**Finding the strain along [110] under uniaxial stress that gives ZrTi2N3 (I4/mmm) the wanted mean nearest-neighbour distance**

The goal is a mean nearest-neighbour distance of 2.079 Å for ZrTi2N3 (I4/mmm), within 0.001 Å. We vary the strain along [110] under uniaxial stress and calculate each setting with PET-OMAD-S in UPET 0.3.1. Only -2.25, -1.5, -0.75 and 0 % are available as settings for the runs.

We start at 0 % and get 2.088 Å. So far the result is too high. We know that stretching a crystal usually moves its atoms apart, so the next run uses -0.75 % and gives 2.083 Å. The linear estimate from the last two runs points to about -1.35 %, so we run the nearest setting, -1.5 %, and get 2.079 Å. That is close enough to the target of 2.079 Å, and the search ends.